Search over strain along [001] under uniaxial stress for the mean nearest-neighbour distance of ScTaPb2O6 (Pmm2)

Goal: find the strain along [001] under uniaxial stress at which ScTaPb2O6 (Pmm2) has a mean nearest-neighbour distance of 2.0629 Å, within 0.0005 Å. We use MACE-MPA-0 calculations in MACE. Values are available at -2, -1, 0, +1 and +2 %. Other settings have no entries.

At 0 %, the first run gives 2.0682 Å. The result is above the target. A second run at −1 % shows the direction. It gives 2.0706 Å.

Drawing a straight line through the last two results puts the target near +2.2 %. The closest setting we can use is +2 %. The result is 2.0628 Å. The result is within the tolerance, so no further run is needed.